We sought, among 10 crystals that contain lanthanum, one with a band gap of 1.49 eV, within 0.20 eV. The band gap was calculated for one candidate at a time, using SCAN in VASP 6.6.1. Prior to these calculations, all structures were relaxed with HSE06.

The mean atomic mass of each candidate is already known and listed below.

| candidate | structure | mean atomic mass (u) |
|---|---|---|
| La2InFeO6 | R-3 | 54.4 |
| La2ScInO6 | R-3 | 53.4 |
| La2ScAlO6 | C2/m | 44.6 |
| Ba2LaTaO6 | C2/m | 69.1 |
| La2MgSiO6 | R-3 | 42.6 |
| LaYSi2O7 | C2/c | 36.0 |
| La2TiInO6 | R-3 | 53.7 |
| La2AlInO6 | R-3 | 51.6 |
| LaYSi2O7 | C2 | 36.0 |
| LaYSi2O7 | C2/m | 36.0 |

For crystals that contain lanthanum, earlier results indicate that the band gap is mostly smaller where the mean atomic mass is higher. This served as a guide in the search. With LaYSi2O7 (C2/c) as the first candidate, the band gap is 5.16 eV. Next, La2InFeO6 was chosen for its higher mean atomic mass of 54.4 u, since the previous value was too high. It yields 1.37 eV. The search among crystals stopped here, with the sought crystal identified after two runs.